## Screening crystals of two elements for a target minimum direct gap

This search identifies, among 15 crystals of two elements, a crystal whose minimum direct gap equals 2.978 eV within 0.100 eV, calculating one candidate at a time (RPBE, SIESTA 5.4.2). The table gives the known mean atomic mass of every candidate.

```
candidate,structure,mean atomic mass (u)
AlN,wurtzite,20.5
ZrO2,P4_2/mnm,41.1
BSb,zinc blende,66.3
CdTe,wurtzite,120.0
SnO2,P6_222,50.2
SiGe,zinc blende,50.4
AlN,rock salt,20.5
BP,wurtzite,20.9
In2O3,R-3c,55.5
SnC,P6_3mc,65.4
MgO,Pm-3n,20.2
Ta2O5,Cmmm,63.1
ZrO2,P4_2/nmc,41.1
AlN,zinc blende,20.5
GeO2,P3_221,34.9
```

The choice is guided by earlier results for crystals of two elements: those with a higher mean atomic mass mostly have a smaller minimum direct gap.

CdTe is tried first, with a minimum direct gap of 0.766 eV. To raise the result, the next candidate has a lower mean atomic mass: BSb at 66.3 u, yielding 2.754 eV. From a straight line through the last two points, the target lies at a mean atomic mass near 60.2 u. We calculate Ta2O5 (63.1 u) and obtain 2.753 eV. The result of Ta2O5 moved away from the target, against the rule of thumb, so the mean atomic mass is not all that counts. The search continues. To raise the result, the next candidate has a lower mean atomic mass: In2O3 at 55.5 u, yielding 0.845 eV. Against the rule of thumb, the value for In2O3 moved away from the target. The mean atomic mass is therefore only a partial guide, and the search proceeds. Since the value lies below the target, we turn to MgO, whose mean atomic mass is lower at 20.2 u. It gives 2.949 eV. This is the crystal sought, found after five runs.